I am looking for a crystal among 8 crystals that contain magnesium whose volume per atom is 8.326 Å³, within 0.700 Å³. Each candidate is calculated in turn with LDA in VASP 6.6.1.

The candidates and their known mean atomic masses are:

```
candidate     structure  mean atomic mass (u)
CaMgFeH6          F-43m                 14.03
MgCd2HgTe4           Pm                120.01
NaMgAs           P4/nmm                 40.74
MgSiO3             Pnma                 20.08
Mg3Zn5Te2Se6         P1                 70.55
Mg2ZnCdO4          P3m1                 36.30
YMg           CsCl type                 56.61
MgCd4SeS4         I-4m2                 68.12
```

Earlier results for crystals that contain magnesium show that those with a higher mean atomic mass mostly have a larger volume per atom. This guides the choice of the next candidate.

1. The calculation for YMg, the first candidate, gives 25.491 Å³.
2. Too high, so I pick CaMgFeH6, whose mean atomic mass is lower at 14.03 u. Its result is 7.875 Å³.

The search is complete after two runs, since this crystal is the one that was looked for.